For SiSn (P6_3mc), which biaxial strain in the (0001) plane gives a minimum direct gap of 0.50 eV, within 0.02 eV? Each run is a PBEsol calculation in FLEUR MaX-R8.1. The atomic positions and cells were relaxed with HSE06 before this step. Runs can be made only at -1.5, -1, -0.5 and 0 %. Settings in between cannot be run.

The search begins at 0 %, with a result of 0.31 eV. A value that is too low at an end setting leaves one direction open. The search takes that direction. -1 % gives 0.45 eV. The last two runs define a straight line. It hits the target near -1.36 %. The run at -1.5 %, the nearest setting, gives 0.53 eV. The search ends without a match. The target 0.50 eV falls between the results for -1.5 % and -1 %, two neighbouring settings. Neither lies within the tolerance. -1.5 % comes closest, at 0.53 eV. Linear interpolation puts the target near -1.31 %.